A crystal with a given band gap among crystals that contain selenium

Which of 15 crystals that contain selenium has a band gap of 0.6 eV, within 0.1 eV? The band gap is calculated with PBEsol+D3(BJ) in GPAW 26.7.0, one candidate at a time. Each structure was first relaxed with PBEsol. The table gives the known mean atomic mass for every candidate.

```
candidate	mean atomic mass (u)
MgZnSe2 (R3m)	62
AuSbSe2 (P3m1)	119
Ga2CdSe4 (I-4)	81
Cd3SeS2 (I-4m2)	80
GaCuSe2 (I-42d)	73
Cd4SeS3 (P-43m)	78
CdHg3Te3Se (P4/mmm)	147
Zn3Hg3Te4Se2 (Cm)	122
Zn3HgTe2Se2 (Pmm2)	101
KHgSe (C2/m)	106
BeSe (zinc blende)	44
AlGaIn2Se6 (P-6m2)	80
MgPbSeC (R3m)	81
GeSnSe4 (I-4)	85
Ge6Se7S5 (P1)	64
```

Guide: for crystals that contain selenium, earlier results show a smaller band gap mostly where the mean atomic mass is higher.

Start with Ge6Se7S5: 1.7 eV. To come down, the search turns to a higher mean atomic mass: GeSnSe4 (mean atomic mass 85 u) yields 1.2 eV. The last two results, joined by a straight line, point to a mean atomic mass near 110 u. KHgSe, at 106 u, comes nearest and gives 0.7 eV. This crystal is therefore the answer, found after three runs.